Using PET-OMAD-S in UPET 0.3.1, we search for the biaxial strain in the (0001) plane that brings the mean nearest-neighbour distance of Ti3GeO8 (R3m) to 1.778 Å, accepting any result within 0.001 Å. We can run the calculation at 0, +1.2, +2.4 and +3.6 %, but not at settings between these values.

The search begins at 0 %, with a result of 1.774 Å. Our current value was too low. Physics helps here: stretching a crystal usually moves its atoms apart. That fixes the side of the next setting, +2.4 %, and the run there gave 1.781 Å. From a linear estimate through the last two points, the target lies near +1.4 %. We ran the closest available setting, +1.2 %, and obtained 1.778 Å. This result is inside the tolerance, so the search is complete.

All runs mentioned above appear in the table below, in the same order in which they were made.

| strain (%) | mean nearest-neighbour distance (Å) |
|---|---|
| 0 | 1.774 |
| 2.4 | 1.781 |
| 1.2 | 1.778 |